# Adjusting the pressure to reach a target lattice parameter c in CaCl2 (rutile)

At which pressure does the lattice parameter c of CaCl2 (rutile) come to 4.1323 Å, within 0.0070 Å? This is found out here by a series of calculations with r2SCAN, carried out in VASP. Calculations can be run only at the following settings: 0, 1.5, 3 and 6 GPa.

First, the calculation is run at 0 GPa, giving 4.1697 Å.

A value that is too high has been obtained. As pressure usually shortens the lattice parameters, the next run is made at 3 GPa. This run yields 4.0906 Å.

The next setting is found with a straight line through the last two runs, which meets the target at about 1.4 GPa. At 1.5 GPa, the nearest setting available, a value of 4.1280 Å is obtained.

The required accuracy has been reached, and the search is finished with three runs.